We want the biaxial strain in the (110) plane at which AlBN2 (P-4m2) has a volume per atom of 7.977 Å³, give or take 0.020 Å³. I used PET-OMAD-S in UPET to find it. The runs are limited to -2, -1, 0, +1 and +2 %.

At 0 %, the first result is 8.065 Å³. Right now the value is too high. Since stretching a crystal usually gives it more volume, I moved to −2 %. The value there is 7.887 Å³.

Drawing a straight line through the last two points puts the target near −1.0 %. The nearest setting I can use is −1 %. It gives 7.979 Å³. That is close enough to the target of 7.977 Å³, and I stopped there.